Which of 13 crystals that contain silicon has a band gap of 2.48 eV, within 0.10 eV? The band gap is calculated for one candidate at a time with LDA in VASP. The crystal structures were relaxed beforehand with PBE+D3(BJ).

The table lists the known mean atomic mass of every candidate.

```
candidate,mean atomic mass (u)
Si3Ge3As2P4 (Cm),48
Si2Se3S (P1),54
HfSi2Te8C (P3m1),106
SiGeP2 (Cm),41
Si2SeS3 (Cm),39
ZrHfSi2O8 (C2/m),38
Si2SnTe8C (P3m1),101
HfWSi2O8 (C2/m),46
SiSn2O2 (I-4m2),60
SiSnTe2S2 (Pm),78
HfTaSi2O8 (C2/m),45
SiS2 (Ibam),31
SiSeS (P3m1),46
```

Candidates are selected according to a trend among crystals that contain silicon: earlier results show that a higher mean atomic mass mostly goes with a smaller band gap.

For Si3Ge3As2P4, the first candidate, the band gap comes out as 0.34 eV. To raise the result, SiS2, with a lower mean atomic mass of 31 u, is calculated next: 2.44 eV. This crystal meets the criterion, and the search concludes after two runs.